We look for the strain along [0001] under uniaxial stress that brings the minimum direct gap of KNbO3 (R3m) to 3.762 eV, to within 0.010 eV, with rSCAN calculations run in Quantum ESPRESSO. Relaxation of the structures had been done earlier, with PBE. Only -2, -1, 0, +1 and +2 % are available as settings for the runs.

A first calculation at +2 % yields 3.855 eV.
Since the first run, at an extreme setting, came out too high, the search can only move in one direction. 0 % is next and yields 3.765 eV.
That meets the target 3.762 eV within the tolerance. Search complete after two runs.